Target: a band gap of 1.009 eV, within 0.100 eV, among 9 crystals that contain lithium. Each candidate is calculated in turn using SCAN in GPAW 26.7.0. Earlier calculations give the following mean nearest-neighbour distance for each candidate.

| candidate | mean nearest-neighbour distance (Å) |
|---|---|
| Li3As (P6_3/mmc) | 2.547 |
| LiSrH3 (cubic perovskite) | 2.052 |
| LiZnP (half-Heusler) | 2.465 |
| LiAg2Ge (Heusler) | 2.738 |
| LiGaS2 (R-3m) | 2.505 |
| Li2HCl (R-3m) | 2.313 |
| BaLiAs (P-6m2) | 2.907 |
| LiAu3 (Cu3Au type) | 2.835 |
| Li3NbS4 (P-43m) | 2.364 |

Earlier results suggest that, within crystals that contain lithium, the band gap is mostly smaller where the mean nearest-neighbour distance is larger. This informs the next choice.

The search starts with LiZnP, which gives 1.580 eV.

The last result is too high, so a crystal with a larger mean nearest-neighbour distance comes next: Li3As, at 2.547 Å. It gives 1.033 eV.

That matches the target of 1.009 eV within the tolerance, so this is the crystal looked for, found after two runs.